We calculate the maximum zone-centre phonon frequency without LO shift of 12 crystals that contain lutetium one after the other with PBE in the unnamed code, until a value lies within 30 cm⁻¹ of 595 cm⁻¹.

The mean atomic mass of each candidate is already known and listed below.

```
candidate,mean atomic mass (u)
LuScO3 (R-3c),53.58
Lu2Sc6CN (Fm-3m),64.57
Lu3ScS4 (Pm-3m),87.26
LaLu2BiO6 (P-3m1),79.38
LuVO4 (I4_1/amd),48.32
LuAg2 (I4/mmm),130.24
LuScPt2Bi2 (R3m),171.34
LuHg (CsCl type),187.78
LuAlO3 (R-3c),49.99
LuScSi2O7 (C2),35.28
LuYAl2O6 (I-42m),41.38
Lu2Ru3Si5 (Ibam),79.36
```

Earlier results for crystals that contain lutetium show that those with a higher mean atomic mass mostly have a lower maximum zone-centre phonon frequency without LO shift. This guides the choice of candidates.

Candidate 1, Lu2Sc6CN, yields 321 cm⁻¹.

To bring the value up, LuScSi2O7 is chosen for its lower mean atomic mass of 35.28 u. It yields 1061 cm⁻¹.

From a straight line through the last two points, the target lies at a mean atomic mass of about 53.72 u, so LuScO3, the nearest remaining candidate at 53.58 u, is next and gives 593 cm⁻¹.

With this result the crystal in question is found, after three runs.